Which of 11 crystals of space group P4/mmm has a linear thermal expansion coefficient at 300 K of 8.5 ×10⁻⁶/K, within 0.5 ×10⁻⁶/K? The linear thermal expansion coefficient at 300 K is calculated with PET-OMAD-S in UPET 0.3.1, one candidate at a time.

Earlier calculations give the shear modulus of each candidate, listed below.

| candidate | shear modulus (GPa) |
|---|---|
| Mg4SiSn | 29.1 |
| Cd3SnS4 | 31.4 |
| NiCu | 67.3 |
| GaAlN2 | 171.1 |
| TaNbMo2 | 54.9 |
| Cd3SnTe4 | 22.3 |
| Cd3SnSe4 | 27.4 |
| CsRbF2 | 12.7 |
| Sc2SeS | 48.8 |
| TiRu6Mo | 119.5 |
| CuAu | 40.7 |

Earlier results for crystals of space group P4/mmm show that those with a higher shear modulus mostly have a smaller linear thermal expansion coefficient at 300 K. This guides the choice of candidates. Candidate 1, Cd3SnSe4, yields 17.9 ×10⁻⁶/K. Above target, so the search moves to NiCu, with a higher shear modulus (67.3 GPa), and obtains 14.1 ×10⁻⁶/K. A straight line through the last two results puts the target at a shear modulus of about 126.1 GPa. Of the remaining crystals, TiRu6Mo comes nearest (119.5 GPa) and gives 8.6 ×10⁻⁶/K. This is the crystal the search was looking for.